## Searching crystals that contain chlorine for a target effective hole mass

This part records a search among 11 crystals that contain chlorine for an effective hole mass of 0.21 mₑ, within 0.04 mₑ. Each candidate was calculated on its own with LDA in FLEUR. The geometries were relaxed with PBEsol in a separate step before I ran these calculations. Here are the candidates with their band gap, as found in earlier calculations:

| candidate | band gap (eV) |
|---|---|
| SrCl2 (fluorite) | 5.0 |
| CsPbBrCl2 (P4/mmm) | 1.5 |
| CaCl2 (fluorite) | 4.5 |
| Li6IBrCl4 (Cmmm) | 4.9 |
| Cs3RbCl4 (Im-3m) | 4.7 |
| Cs2Pb2BrCl5 (Cmmm) | 1.8 |
| Li4Cl3F (Pm-3m) | 5.6 |
| Cs2SnPbCl6 (P4/mmm) | 1.0 |
| Cs2SnPbBr3Cl3 (Cmmm) | 0.7 |
| Na4Br3Cl (Pm-3m) | 4.0 |
| Li4ClF3 (Pm-3m) | 7.3 |

I chose candidates using a trend from earlier results for crystals that contain chlorine. Within this group, a larger band gap is mostly accompanied by a larger effective hole mass.

First I calculated CaCl2 and got 0.88 mₑ.

Since the result was too high, the next candidate needed a smaller band gap. I chose Cs2Pb2BrCl5, with 1.8 eV, and got 0.19 mₑ.

That matches the target of 0.21 mₑ within the tolerance, which makes this crystal the one sought. The search took two runs.